Problem: from 13 crystals of four elements, find a crystal with a volume per atom of 11.77 Å³ (tolerance 0.60 Å³). The volume per atom is computed with PBE in CP2K 2026.2 for one candidate at a time.

Known mean atomic masses of the candidates:

```
candidate	structure	mean atomic mass (u)
AlNiPtAs	Pmn2_1	88.92
CaTi2PbO6	P4/mmm	43.90
GaIn3AsN3	Amm2	66.39
YSc4Al3N8	Pm	28.86
AlGaIn2As4	Fmm2	78.25
ZrHfSiC	P4/mmm	77.45
ZrHfSiN4	I2_12_12_1	50.55
NiPdSiGe	Pmn2_1	66.46
ZrHf3Si2N2	Pm	88.86
VGaSb4S10	Cm	58.02
YTaSiGe	Pc	92.64
AlGa6InSb8	F-43m	95.89
B4As2PN	R3m	29.76
```

Earlier results for crystals of four elements show that those with a higher mean atomic mass mostly have a larger volume per atom. This guides the choice of candidates. The search begins with AlGa6InSb8, and the result is 31.11 Å³. A candidate with a lower mean atomic mass should bring the value down. The next one is B4As2PN, whose mean atomic mass is 29.76 u, and it gives 11.50 Å³. The search ends here after two runs: this crystal meets the target.